Among 10 crystals of space group Cmcm, one with a heat capacity at 300 K of 27 J/(K·mol of atoms) (tolerance 1 J/(K·mol of atoms)) is sought. Each candidate is calculated in turn at the PET-OMAD-S level in UPET 0.3.1. Values of volume per atom for each candidate, from earlier calculations, are listed below.

```
candidate  volume per atom (Å³)
InCl                       27.7
InBr                       30.4
CaSi                       23.0
NiB                         7.9
SrSn                       33.5
CaSn                       29.3
CaGe                       24.0
HfSi                       16.7
HfNi                       15.8
ScSi                       17.6
```

In earlier results for crystals of space group Cmcm, volume per atom and heat capacity at 300 K mostly increase together. Candidates are chosen accordingly.

Starting with CaSi, the result is 23 J/(K·mol of atoms).

Below target. Next is InBr, with a larger volume per atom (30.4 Å³). Result: 27 J/(K·mol of atoms).

This is the required crystal. The search is complete after two runs.